**A crystal with a wanted maximum zone-centre phonon frequency without LO shift among crystals that contain platinum**

Problem: which of 15 crystals that contain platinum has a maximum zone-centre phonon frequency without LO shift of 200.32 cm⁻¹, within 10.00 cm⁻¹? The maximum zone-centre phonon frequency without LO shift is calculated for one candidate at a time with LDA in SIESTA 5.4.2.

The mean nearest-neighbour distance of each candidate is known from earlier calculations and is listed in the table below.

| candidate | mean nearest-neighbour distance (Å) |
|---|---|
| Al4Co2PtRu (Cmmm) | 2.49 |
| LiAgPtSn (F-43m) | 2.75 |
| PdPtTeSe (Pmm2) | 2.49 |
| AgPt (WC type) | 2.74 |
| Pt3Re (I4/mmm) | 2.71 |
| PtReS4 (P2/m) | 2.36 |
| Pt2Bi2Te5 (P-3m1) | 2.86 |
| PtW2 (fluorite) | 2.59 |
| PtMoTe4 (P-6m2) | 2.72 |
| PtPb2 (P-3m1) | 2.77 |
| PtS (P4_2/mmc) | 2.30 |
| NbPtRu2 (Heusler) | 2.67 |
| In4Pt (Im-3m) | 2.70 |
| PtSb (NiAs type) | 2.74 |
| PtSn2S6 (P-3m1) | 2.52 |

Since earlier results for crystals that contain platinum show that a larger mean nearest-neighbour distance mostly comes with a lower maximum zone-centre phonon frequency without LO shift, the mean nearest-neighbour distance serves as a guide.

We begin with Pt2Bi2Te5 and obtain 164.95 cm⁻¹.

Too low, then. Next is PtPb2, whose mean nearest-neighbour distance of 2.77 Å is smaller, and it yields 121.54 cm⁻¹.

Against the rule of thumb, the result for PtPb2 moved away from the target, so mean nearest-neighbour distance is not all that counts. The search continues. As the value falls short of the target, the next candidate should have a smaller mean nearest-neighbour distance. This is In4Pt, at 2.70 Å, which gives 212.51 cm⁻¹.

A straight line through the last two results puts the target at a mean nearest-neighbour distance of about 2.71 Å. Of the remaining candidates, Pt3Re (2.71 Å) comes nearest and gives 194.71 cm⁻¹.

That result matches the target of 200.32 cm⁻¹, and the search stops after four runs.